Calculations with rSCAN, run in VASP, are made one candidate at a time to find which of 11 crystals of space group R3m reaches a minimum direct gap of 2.426 eV, within 0.100 eV. Structural relaxation was done beforehand, with PBE.

For every candidate, the mean atomic mass is known in advance and given below.

```json
[
  {"candidate": "In2AsP", "mean atomic mass (u)": 83.9},
  {"candidate": "Al2In2BN5", "mean atomic mass (u)": 36.4},
  {"candidate": "Mg2Cd3O5", "mean atomic mass (u)": 46.6},
  {"candidate": "SiGe", "mean atomic mass (u)": 50.4},
  {"candidate": "Mg4Zn3O7", "mean atomic mass (u)": 29.0},
  {"candidate": "AlIn4As5", "mean atomic mass (u)": 86.1},
  {"candidate": "AlGaIn2As4", "mean atomic mass (u)": 78.3},
  {"candidate": "Sc2Al2BN5", "mean atomic mass (u)": 22.5},
  {"candidate": "AlGaSbP", "mean atomic mass (u)": 62.4},
  {"candidate": "Zr3Ti2Pb5O15", "mean atomic mass (u)": 65.8},
  {"candidate": "GaAgSbCl", "mean atomic mass (u)": 83.7}
]
```

Within crystals of space group R3m, those with a higher mean atomic mass have mostly shown a smaller minimum direct gap in earlier results, and this guides the search.

We start with AlIn4As5, which gives 0.164 eV. The result lies below the target. The next candidate therefore has a lower mean atomic mass: Al2In2BN5, at 36.4 u, which gives 0.654 eV. This is too low, so a crystal with a lower mean atomic mass is tried next: Sc2Al2BN5, whose mean atomic mass is 22.5 u. It gives 2.475 eV. That matches the target of 2.426 eV, so this is the crystal that was sought.